Which of the crystals of space group I-4m2 meets a target maximum zone-centre phonon frequency without LO shift

To find a maximum zone-centre phonon frequency without LO shift of 361.3 cm⁻¹, within 10.0 cm⁻¹, among 8 crystals of space group I-4m2, we evaluate the candidates one at a time with r2SCAN in the unnamed code. For each candidate, earlier calculations already provide the volume per atom. The following table summarises these values.

```
candidate,volume per atom (Å³)
SnPb,30.0
ZrHf2TiN4,11.3
VMoC,11.8
MgHg4Se5,28.9
MgHg4Te5,35.2
MgHg4S5,25.3
AlCuAg2,15.1
SiGe4,22.2
```

Earlier results for crystals of space group I-4m2 show that those with a larger volume per atom mostly have a lower maximum zone-centre phonon frequency without LO shift, and this guides the choice of the next candidate.

For the first candidate, SnPb, the calculation gives 102.0 cm⁻¹. Since the value is too low, the search moves to SiGe4, whose volume per atom is smaller at 22.2 Å³. Its result is 403.7 cm⁻¹. A straight line through the last two results puts the target at a volume per atom of about 23.3 Å³. Of the candidates left, MgHg4S5 comes nearest with 25.3 Å³, and it gives 343.8 cm⁻¹. No untried candidate has a volume per atom between 22.2 Å³ and 25.3 Å³, the range in which the results so far and the guiding rule place the wanted crystal. The search therefore ends here, after three runs. It comes closest to the target of 361.3 cm⁻¹ with MgHg4S5, at 343.8 cm⁻¹.